### Screening crystals that contain platinum for a target bulk modulus

The goal is a bulk modulus of 194 GPa, to within 2 GPa, among 11 crystals that contain platinum. Candidates are calculated one after another with MACE-MPA-0 in MACE. Table: volume per atom of each candidate, from earlier calculations.

| candidate | structure | volume per atom (Å³) |
|---|---|---|
| Al4CoNiPt2 | Pm | 13.467 |
| PtIrSiGe | Pm | 15.550 |
| HfPt | CsCl type | 18.527 |
| Fe3Ni5Pt3Ir | Pmmm | 12.920 |
| Al8Cu2PtRh | C222 | 15.416 |
| Hf2NiPtSn2 | R3m | 20.292 |
| Al3NiPt | P3m1 | 15.110 |
| Ti3Pd2PtGe3 | Amm2 | 15.803 |
| NiPt3Si4 | I4mm | 13.819 |
| Fe3Pt2 | C2/m | 13.795 |
| Ni8Pd3Pt | C2/m | 12.564 |

In earlier results for crystals that contain platinum, volumes per atom and bulk moduli mostly move in opposite directions: a larger volume per atom, a lower bulk modulus. The selection follows this trend.

The calculation for HfPt, the first candidate, yields 171 GPa.

The value falls short of the target, so the next candidate has a smaller volume per atom. Ti3Pd2PtGe3, at 15.803 Å³, gives 155 GPa.

With Ti3Pd2PtGe3 the result moved the wrong way, which shows that the volume per atom does not account for everything. Since that is too low, Ni8Pd3Pt, with a smaller volume per atom of 12.564 Å³, is next. Result: 195 GPa.

After three runs, Ni8Pd3Pt gives 195 GPa, which meets the target.